Among 17 crystals of two elements, which one has a Young's modulus of 100.54 GPa, within 10.00 GPa? We calculate the Young's modulus one candidate at a time with PET-OMAD-S in UPET 0.3.1.

From earlier calculations we already know the volume per atom of each candidate, which is listed here:

| candidate | volume per atom (Å³) |
|---|---|
| Al2S3 (R-3c) | 17.1 |
| Si5Pb3 (R3m) | 26.8 |
| AgSe3 (P4/mmm) | 21.8 |
| Li7Zn (P-6m2) | 17.6 |
| MgZr (CsCl type) | 21.1 |
| LaAl2 (cubic Laves) | 21.6 |
| Ag2Bi (R-3m) | 21.5 |
| TaAs2 (I4/mmm) | 16.4 |
| RbF (rock salt) | 22.1 |
| Ag2Sb (R-3m) | 20.0 |
| Ni2B (I4/mcm) | 8.5 |
| Ag4Au (R-3m) | 16.7 |
| Ti3Pt (Pm-3n) | 15.4 |
| ScZn (CsCl type) | 18.0 |
| RbI (rock salt) | 48.5 |
| BiSb (rock salt) | 31.2 |
| TiB (Pnma) | 10.4 |

Earlier results for crystals of two elements show that a larger volume per atom mostly goes with a lower Young's modulus, and we use that to pick the next candidate.

We start with TaAs2, and its Young's modulus comes out as 211.32 GPa. We're above the target, so we pick Si5Pb3, whose volume per atom of 26.8 Å³ is larger. That gives 65.44 GPa. The linear estimate from the last two results is a volume per atom of about 24.3 Å³. Of those left, RbF is nearest, with 22.1 Å³, and it comes out at 38.10 GPa. Contrary to the rule of thumb, RbF ends up further from the target. Clearly more than the volume per atom matters, but the search continues. Since that is too low, Al2S3, with a smaller volume per atom of 17.1 Å³, is next. Result: 135.52 GPa. Drawing a straight line through the last two points, the target should sit near a volume per atom of 18.9 Å³. The closest remaining candidate is ScZn, at 18.0 Å³, which gives 104.46 GPa. That matches the target of 100.54 GPa, so this is the crystal the search was after.